## Target effective electron mass among crystals that contain tin

To identify which of 11 crystals that contain tin has an effective electron mass of 0.384 mₑ, within 0.020 mₑ, candidates are calculated singly with TASK in GPAW 26.7.0. The crystal structures had been relaxed beforehand with PBEsol. Previously calculated values of minimum direct gap are as follows.

\begin{tabular}{lr}
\hline
candidate & minimum direct gap (eV) \\
\hline
SnSiO4 (Cmmm) & 3.923 \\
ZrHfSn2O6 (R3m) & 4.051 \\
SiGeSnN4 (I2\_12\_12\_1) & 2.842 \\
Ge5SnN8 (I-4) & 2.522 \\
Li8SnO6 (R-3) & 5.907 \\
Si5Sn (P3m1) & 1.130 \\
BaSn2PbO6 (Imm2) & 3.047 \\
Zr2HfSnO8 (I-42m) & 5.252 \\
HfSi2SnO8 (Pmmm) & 3.525 \\
Si4GeSn (I-4m2) & 0.667 \\
ZnCdSn2O6 (R3) & 2.894 \\
\hline
\end{tabular}

As a guide, earlier data on crystals that contain tin show that the effective electron mass is mostly larger for those whose minimum direct gap is larger.

1. The search starts with Zr2HfSnO8, which gives 0.931 mₑ.
2. With the result too high, the search turns to a smaller minimum direct gap. Si5Sn, with 1.130 eV, gives 0.278 mₑ.
3. The value lies below the target, so Ge5SnN8, whose minimum direct gap is larger at 2.522 eV, is calculated next. It gives 0.215 mₑ.
4. The result for Ge5SnN8 moved away from the target, contrary to the working rule, so the minimum direct gap does not determine the outcome alone. The search continues. Since the value falls short of the target, a crystal with a larger minimum direct gap is chosen next. This is HfSi2SnO8, at 3.525 eV, which gives 0.467 mₑ.
5. The linear estimate from the last two results is a minimum direct gap of about 3.195 eV. BaSn2PbO6, with 3.047 eV, is the nearest remaining candidate. Its result is 0.388 mₑ.

The search ends here, since this crystal meets the target within the tolerance.